Crystals that contain oxygen: a search by minimum direct gap

We search 11 crystals that contain oxygen for one with a minimum direct gap of 7.78 eV, allowing 0.20 eV either way. Each candidate is calculated on its own, with SCAN in GPAW. Keep in mind that the structures were first relaxed with r2SCAN+rVV10, and only then were the values calculated with another method.

We already have the mean atomic mass for all candidates, as listed here:

| candidate | mean atomic mass (u) |
|---|---|
| CO2 (Pa-3) | 14.67 |
| SnPb3O6 (R3) | 83.63 |
| ScNbPb2O6 (Pmm2) | 64.83 |
| NbPb2BiO6 (Pmm2) | 81.23 |
| GeSnO2 (P4mm) | 55.83 |
| Si3SnO6 (R3) | 29.90 |
| LaNbPb2O6 (Pmm2) | 74.22 |
| Ge3SnO6 (R3) | 43.26 |
| CO2 (Pbcn) | 14.67 |
| MgSn5O6 (P4mm) | 59.49 |
| CO2 (Cmce) | 14.67 |

Earlier results for crystals that contain oxygen show that those with a higher mean atomic mass mostly have a smaller minimum direct gap. We use this to guide our choice. For NbPb2BiO6, the first one we try, the minimum direct gap is 1.77 eV. We are below the target, which points to a lower mean atomic mass. The next candidate is CO2 (Pa-3), with a mean atomic mass of 14.67 u, and it gives 7.59 eV. We have found our crystal, so the search is finished.